# The ionisation energy across films that contain oxygen and how to locate a target value

We have 15 films that contain oxygen and want one with an ionisation energy of 8.050 eV, give or take 0.200 eV. The ionisation energy is calculated with HISS, using the unnamed code, for one crystal at a time. Before these calculations, the structures had been relaxed with HSE06, which is not the method used for the values here. For each candidate, the band gap is known from previous calculations. We list these values first.

```
candidate         crystal structure    film  band gap (eV)
Sr2TiO4(100)                 I4/mmm   5.8 Å           3.89
SrTa2O6(11-20)                P-31m   5.3 Å           6.71
TeO2(100)                P2_12_12_1   4.3 Å           5.49
La2MgHfO6(11-20)                R-3  11.4 Å           5.81
Pb3O4(100)                     Pbam  13.6 Å           2.69
BaY2NiO5(100)                  Immm   5.6 Å           3.66
Mg2V2O7(110)                   C2/m   5.0 Å           5.32
ZnSiO3(11-20)                   R-3   4.8 Å           5.57
GeO2(101)                  P4_12_12  12.3 Å           6.15
TiZnO3(10-11)                   R-3   4.2 Å           5.51
CuScO2(11-20)                  R-3m   9.6 Å           4.17
ScVO4(101)                   I4_1/a   8.8 Å           5.12
BeO(101)                   P4_2/mnm   4.6 Å           7.79
La2MgMnO6(11-20)                R-3  11.0 Å           3.84
MgNiO3(0001)                    R-3   4.5 Å           4.03
```

The search is guided by a trend seen in earlier results for films that contain oxygen, where a larger band gap mostly goes with a higher ionisation energy. Our first calculation is for BeO(101), with a result of 9.045 eV. Too high. We therefore choose SrTa2O6(11-20), with a smaller band gap of 6.71 eV, and obtain 8.374 eV. Fitting a straight line through the last two points, we aim for a band gap of about 6.19 eV. That leads us to GeO2(101) (6.15 eV), which gives 10.438 eV. This is a reminder that band gap is only a guide. The result for GeO2(101) went the wrong way, and the search goes on. To bring the result down, we pick a crystal with a smaller band gap, namely MgNiO3(0001) at 4.03 eV. The calculation gives 6.324 eV. The linear estimate gives a band gap of about 4.92 eV. The nearest candidate left is ScVO4(101), whose band gap is 5.12 eV, and its result is 8.114 eV. That is within the tolerance, so this crystal is the one we wanted.